This search covered 9 crystals that contain tin and sought a minimum direct gap of 2.57 eV, within 0.10 eV. Each candidate was calculated individually with PBEsol using VASP 6.6.1. Earlier calculations had provided the formation energy for every candidate, as summarised in the following table.

| candidate | structure | formation energy (eV/atom) |
|---|---|---|
| Ba4Zr2HfSnO12 | P4/mmm | -3.1605 |
| Zr3SnO8 | Pm-3m | -2.9989 |
| In2SnO5 | Pnma | -1.5346 |
| Cu2ZnSnS4 | I-4 | -0.4892 |
| SnF2 | P4_12_12 | -2.2575 |
| Hf2SnO6 | P-3m1 | -2.9236 |
| Si14GeSn | P-42m | 0.0371 |
| HfSiSn2O8 | Pmmm | -2.3492 |
| Zn3CdSiSnO8 | R3m | -1.6541 |

Candidates were chosen according to earlier findings for crystals that contain tin, in which a higher formation energy mostly accompanied a smaller minimum direct gap.

For HfSiSn2O8, calculated first, the minimum direct gap came out as 1.58 eV. The value lay below the target, and the search moved to a lower formation energy. The candidate Ba4Zr2HfSnO12, with a formation energy of -3.1605 eV/atom, gave 3.32 eV. A linear estimate based on the last two results gave a formation energy of about -2.8108 eV/atom. The candidate Hf2SnO6, with -2.9236 eV/atom, was closest and resulted in 3.06 eV. The interval from -2.9236 eV/atom to -2.3492 eV/atom in formation energy was indicated by the results and the search rule as the location of the wanted crystal. No untried candidate lay within it, so the search was closed. The closest computed value was that of Hf2SnO6, 3.06 eV.